The aim was to find which of 12 crystals that contain tantalum had a formation energy of -1.43 eV/atom, within 0.06 eV/atom. The formation energy was calculated for one candidate at a time with PBE in SIESTA 5.4.2.

For reference, the candidates' volumes per atom from earlier calculations were as follows.

```
candidate     structure  volume per atom (Å³)
TaC               P-62m                 12.24
TaRh3        Cu3Au type                 14.78
TaCo3CuW            R3m                 12.59
TiTa2Nb2C5           Cm                 11.10
HfTa2N3           P-6m2                 11.35
TiTaAl3Co          Amm2                 15.12
Ta2Sn          P6_3/mmc                 19.31
Ti4Ta2CN          P-3m1                 14.24
Hf4TaNb3Re4        P2/m                 18.67
TaIr3O8            Cmmm                 11.22
Ca2TiTaO6        P4/mmm                 12.45
TaIr3        Cu3Au type                 15.11
```

Among crystals that contain tantalum, a larger volume per atom had mostly gone with a higher formation energy in earlier results. The search used this as a guide, within crystals that contain tantalum only. Candidate 1, TaIr3, gave a formation energy of -0.69 eV/atom. Too high. A smaller volume per atom was sought, and TaCo3CuW, at 12.59 Å³, gave 0.03 eV/atom. Against expectation, TaCo3CuW moved the result away from the target, showing that the volume per atom did not account for everything. The search continued. Since the value exceeded the target, TaIr3O8 was chosen for its smaller volume per atom of 11.22 Å³. Its result was -1.41 eV/atom. Target met by TaIr3O8: -1.41 eV/atom, after three runs.